Screening of crystals of three elements for a chosen transverse speed of sound

Using MACE with MACE-MPA-0, transverse speed of sound is calculated candidate by candidate to find which of 9 crystals of three elements reaches 2.60 km/s within 0.10 km/s. As a starting point, the table below gives the volume per atom of each candidate from earlier calculations.

| candidate | volume per atom (Å³) |
|---|---|
| ScZrAg6 (P-6m2) | 18.8 |
| Si3Ge3N8 (Cc) | 11.7 |
| CdCN2 (R-3m) | 13.8 |
| Al6WO12 (R-3) | 9.3 |
| Zn3HgSe4 (Cm) | 25.4 |
| TiCoMo (Ima2) | 14.1 |
| ZrHf3N4 (Cmmm) | 11.8 |
| ZnNi12Ge3 (Im-3m) | 11.4 |
| Fe2Co2Pd (R3m) | 12.6 |

Earlier results for crystals of three elements indicate that those with a larger volume per atom mostly have a lower transverse speed of sound, which is used to guide the search.

First in line is Zn3HgSe4, with a transverse speed of sound of 1.85 km/s.

A smaller volume per atom is needed, and ScZrAg6 (18.8 Å³) is calculated next, returning 1.91 km/s.

Since the value is too low, TiCoMo is tried next, having a smaller volume per atom of 14.1 Å³. It yields 2.57 km/s.

This identifies the crystal sought, which concludes the search.